The aim is the share of Ga replaced by Al that brings the mean nearest-neighbour distance of GaAuTe2 (R3m) to 2.6366 Å within 0.0005 Å. The calculations use PET-MAD-S 1.6 in UPET. Calculations are available only at 0, 33.3, 66.7 and 100 %.

Starting at 66.7 %, we obtain 2.6375 Å. The result lies above the target. To establish the direction, a second run at 0 % is needed, and it gives 2.6560 Å. The last step went the wrong way, so we try 100 % on the other side. This gives 2.6351 Å. Although 2.6366 Å falls between the results for the adjacent settings 66.7 % and 100 %, neither lies within the tolerance. The closest result is 2.6375 Å, from 66.7 %. A linear estimate between the two places the target at about 79 %.